The task is to find the biaxial strain in the (001) plane at which Ga5Sb2As3 (Cm) has a volume per atom of 24.237 Å³, within 0.030 Å³. Calculations with PET-OMAD-S in UPET 0.3.1 provide the answer. For this task, you pick your runs from -2.25, -1.5, -0.75 and 0 % and from nothing else.

Run one uses 0 % and returns 24.898 Å³. The current value is too high. From physics we know that stretching a crystal usually gives it more volume, so -1.5 % is the sensible next choice. It yields 24.451 Å³.

From a linear estimate, the target lies at about -2.22 %. You run the nearest setting, -2.25 %, which gives 24.226 Å³. The value is within the tolerance, and the search ends after three runs.

For reference, the table below repeats each run from this section in the order in which it was performed.

| strain (%) | volume per atom (Å³) |
|---|---|
| 0 | 24.898 |
| -1.5 | 24.451 |
| -2.25 | 24.226 |